The question addressed here is which pressure gives InGeSbTe4 (I-4m2) a lattice parameter a of 5.9527 Å, with a tolerance of 0.0100 Å. The answer is obtained from PBEsol calculations in the unnamed code. Calculations are available only at the following settings: 0, 2, 4, 6 and 8 GPa.

The first run, at 0 GPa, gives 5.9846 Å. With the value too high, the relation that pressure usually shortens the lattice parameters determines the side on which to continue. The run at 2 GPa returns 5.9122 Å. The workflow reports no setting within the tolerance. The target of 5.9527 Å falls between the results for the adjacent settings 0 GPa and 2 GPa. The smaller deviation occurs at 0 GPa, which gives 5.9846 Å, and a straight-line interpolation between the two results reaches the target at about 0.9 GPa.